For Ni3Sb4 (C2/m), the share of Ni replaced by Pd is varied until the mean nearest-neighbour distance equals 2.6570 Å within 0.0070 Å. Each run uses PBEsol in VASP. For this search, runs are limited to 0, 33.3, 66.7 and 100 %.

The first run, at 33.3 %, gives 2.6247 Å. The result falls short of the target, and one run gives no direction. The second run, at 0 %, yields 2.5791 Å. Fitting a straight line to the last two results puts the target near 57 %. The run is made at 66.7 %, the nearest available setting, and gives 2.6534 Å. With this result inside the tolerance of the target, the search is complete.